Which of these 11 crystals that contain iodine comes to a longitudinal speed of sound of 2.526 km/s, within 0.050 km/s? Each is calculated in turn with MACE-MPA-0+D3(BJ) using MACE.

Previous calculations supply the following values of volume per atom:

| candidate | structure | volume per atom (Å³) |
|---|---|---|
| K2PtIBr3 | Amm2 | 35.529 |
| AgI | wurtzite | 34.461 |
| BaCSIN | P2_1/m | 27.122 |
| Ba2C2S2IN2Cl | Pm | 25.960 |
| Zn2PI | P3m1 | 25.342 |
| Cs2TeI6 | Fm-3m | 45.306 |
| RbPbI3 | cubic perovskite | 49.989 |
| Cs2Sn2I3Br3 | Pmmm | 43.273 |
| K2PtI2Br2 | Cmmm | 36.344 |
| K2PtI4 | P4/mmm | 41.513 |
| AgBiAsI | R3m | 27.766 |

The choice of candidate follows a pattern seen earlier for crystals that contain iodine. Where the volume per atom is larger, the longitudinal speed of sound is mostly lower. We begin with Cs2TeI6. Its longitudinal speed of sound comes out as 2.111 km/s. This is too low, so a crystal with a smaller volume per atom is next: K2PtIBr3, with 35.529 Å³. It gives 2.326 km/s. A straight line through the last two results puts the target at a volume per atom of about 26.434 Å³. Of the remaining candidates, Ba2C2S2IN2Cl comes nearest, with 25.960 Å³, and it gives 3.497 km/s. Based on a straight line through the last two values, the target lies at a volume per atom of approximately 33.895 Å³. The closest candidate not yet calculated is AgI, at 34.461 Å³, and its result is 2.509 km/s. Its value matches the target of 2.526 km/s within the tolerance, so this is the crystal the search looked for.